## Choosing the shear strain between [100] and [001] at which TiNbVN3 (Imm2) attains a required mean nearest-neighbour distance

For TiNbVN3 (Imm2), which shear strain between [100] and [001] gives a mean nearest-neighbour distance of 2.076 Å, within 0.001 Å? We answer this with calculations in VASP 6.6.1, using r2SCAN. A run may be requested at 0, +1.12, +2.25 and +3.38 %, but not at any other setting.

A first calculation at 0 % yields 2.090 Å. With the first setting already at the limit of the range and its result too high, every remaining candidate lies on one side. Next in line is +1.12 %, with a result of 2.085 Å. Drawing a straight line through the last two results, we expect the target at about +3.1 %. The nearest setting we can use is +3.38 %. It gives 2.065 Å. The last two points, joined by a straight line, reach the target at about +2.1 %. The closest available setting, +2.25 %, gives 2.076 Å. This is within the tolerance of the target, and the search is complete.